**ZrHfTi2O8 (C222): finding the strain along [001] under uniaxial stress that gives the wanted uniaxial stress**

The task: find the strain along [001] under uniaxial stress at which ZrHfTi2O8 (C222) has a uniaxial stress of -1.3 GPa, within 0.2 GPa. We use MACE-MPA-0 in MACE 0.3.16 for each run. Keep the available settings in mind. They are -1.6, -0.8, +0.8 and +1.6 %, and nothing in between.

First run: at +0.8 %, we get 1.2 GPa. With the value too high, we look to what we know: more stretching needs more tensile stress. This points to -1.6 %, which gives -2.4 GPa. From the last two runs, a linear estimate puts the target at about -0.87 %. We take -0.8 %, the closest available. It gives -1.2 GPa. That is within the tolerance, so the search stops here.